The aim is to find the pressure that brings the maximum zone-centre phonon frequency without LO shift of ZnCu (CsCl type) to 205.09 cm⁻¹, within a tolerance of 2.00 cm⁻¹. The calculations are carried out with PBE in Quantum ESPRESSO. The accessible settings are limited to 0, 2.5, 5, 7.5 and 10 GPa, and the answer is therefore confined to these values.

A first calculation was made at 7.5 GPa. It gave 220.68 cm⁻¹. The value exceeds the target, and one run alone does not indicate the direction. A second run at 2.5 GPa gave 204.82 cm⁻¹. The target is thus met within the tolerance, and the search concludes. For a result of exactly 205.09 cm⁻¹, interpolation between the runs indicates about 2.59 GPa.